Searching crystals that contain aluminium for a target density

Here there are 12 crystals that contain aluminium, and the goal is the one whose density comes to 5.87 g/cm³, within 0.09 g/cm³. Each candidate is calculated separately with PBEsol, using VASP 6.6.1.

Each candidate's mean atomic mass is already available, as listed here:

<table>
<tr><th>candidate</th><th>structure</th><th>mean atomic mass (u)</th></tr>
<tr><td>Al2CoNi</td><td>P4mm</td><td>42.90</td></tr>
<tr><td>Al2GaSb2As</td><td>I-4m2</td><td>73.69</td></tr>
<tr><td>Al2AsP</td><td>Ima2</td><td>39.96</td></tr>
<tr><td>Nb3Al2W3</td><td>R32</td><td>110.53</td></tr>
<tr><td>AlGa3Cd2Se8</td><td>C2</td><td>78.05</td></tr>
<tr><td>Ti3AlC2</td><td>P6_3/mmc</td><td>32.43</td></tr>
<tr><td>Al2Ga3SbAs3N3</td><td>P31m</td><td>54.31</td></tr>
<tr><td>Al2Ni2CuRu</td><td>P-4m2</td><td>55.99</td></tr>
<tr><td>MgAlGaO4</td><td>R3m</td><td>26.43</td></tr>
<tr><td>TiAlC2</td><td>P4/mmm</td><td>24.72</td></tr>
<tr><td>LaScAl2N4</td><td>R-3m</td><td>36.73</td></tr>
<tr><td>AlCuPt2F12</td><td>P-1</td><td>44.29</td></tr>
</table>

Among earlier results for crystals that contain aluminium, those with a higher mean atomic mass mostly have a higher density, so that is what guides the choice here.

Beginning with Nb3Al2W3, we get a density of 11.44 g/cm³.

We're above the target, so we pick AlCuPt2F12, whose mean atomic mass of 44.29 u is lower. That gives 5.92 g/cm³.

That settles it: this crystal is the one we were looking for.